Which of 12 crystals that contain gallium has a longitudinal speed of sound of 2.818 km/s, within 0.100 km/s? I calculated the longitudinal speed of sound with PBE in GPAW, one candidate at a time.

For each candidate, the volume per atom is known from earlier calculations. Here are the values.

```
candidate  structure  volume per atom (Å³)
Ga2AsP           R3m                22.600
LiMg2Ga      Heusler                18.713
Cs2GaAgF6      Fm-3m                18.154
GaB2SbAs2       P3m1                18.662
Ga3SbS4       I4/mmm                20.320
Ga3As2P         P3m1                23.031
AlGaBAs3        P3m1                20.481
Ga2Te3            Cc                32.756
ScAlGaN3        P3m1                 9.937
Ga2CdS4          I-4                23.718
Ti2AlGa         Pmmm                16.013
YGa2          P6/mmm                21.254
```

Earlier results offer a useful hint for crystals that contain gallium. Those with a larger volume per atom mostly have a lower longitudinal speed of sound, so I chose with that in mind.

I started with ScAlGaN3, which gives 9.019 km/s.

Since the value is too high, I chose Ga2Te3, with a volume per atom of 32.756 Å³, which is larger. The result is 2.752 km/s.

With this, the search is over: this crystal is the one I was after.